Searching crystals that contain cadmium for a chosen Young's modulus

Using UPET with PET-MAD-S 1.6, the Young's modulus is calculated for one candidate at a time, to find which of 9 crystals that contain cadmium has a value of 60 GPa, within 1 GPa. The following table shows the mean nearest-neighbour distance of the candidates, which is known from earlier calculations.

| candidate | structure | mean nearest-neighbour distance (Å) |
|---|---|---|
| Ba2SrCdSiGe4 | Cm | 2.82 |
| CdSnPbTe3 | P3m1 | 3.14 |
| Ba4CdHgSn2 | R-3m | 3.64 |
| Cd2Hg5Se7 | R3m | 2.67 |
| Mg5Cd3Se3S5 | Cm | 2.49 |
| Na2CdSi | F-43m | 2.98 |
| La3Cd2Hg | P-3m1 | 3.35 |
| HfCd2GeO6 | R3 | 1.99 |
| Mg2Cd2Te3Se | Amm2 | 2.72 |

Earlier results for crystals that contain cadmium show that those with a larger mean nearest-neighbour distance mostly have a lower value of the Young's modulus. This was used to guide the choice of candidates.

The search starts with La3Cd2Hg, which gives 34 GPa. The result lies below the target, so Na2CdSi is tried next, as its mean nearest-neighbour distance is smaller (2.98 Å). It gives 46 GPa. A straight line through the two latest results points to a mean nearest-neighbour distance near 2.55 Å. The remaining candidate closest to this is Mg5Cd3Se3S5 (2.49 Å). The calculation yields 48 GPa. Since the result is below the target, a crystal with a smaller mean nearest-neighbour distance is chosen next. This is HfCd2GeO6, whose mean nearest-neighbour distance is 1.99 Å, and it gives 148 GPa. Since no untried candidate has a mean nearest-neighbour distance between 1.99 Å and 2.49 Å, which is where the results and the search rule place the wanted crystal, the search ends without a result. Mg5Cd3Se3S5 came closest, with 48 GPa.